For ZrTe2 (single layer), I searched for the biaxial strain in its plane that sets its mean nearest-neighbour distance to 2.8891 Å, within 0.0008 Å, using PBEsol in VASP. I could only run the calculations at -1.5, -0.75, 0, +0.75 and +1.5 %, so the answer has to come from those settings.

The first calculation, at +1.5 %, comes out at 2.8904 Å.

So far the value was too high. It is well established that stretching a crystal usually moves its atoms apart, so the next setting to try was 0 %, and it gave 2.8822 Å.

The target falls somewhere between 0 % and +1.5 %. At +0.75 %, between the two, I get 2.8866 Å.

So the target of 2.8891 Å cannot be hit with the settings on offer. It lies between the results for the neighbours +0.75 % and +1.5 %, neither within the tolerance. The best of the two is +1.5 %, with 2.8904 Å. If the value changed in a straight line between them, it would reach the target at about +1.24 %.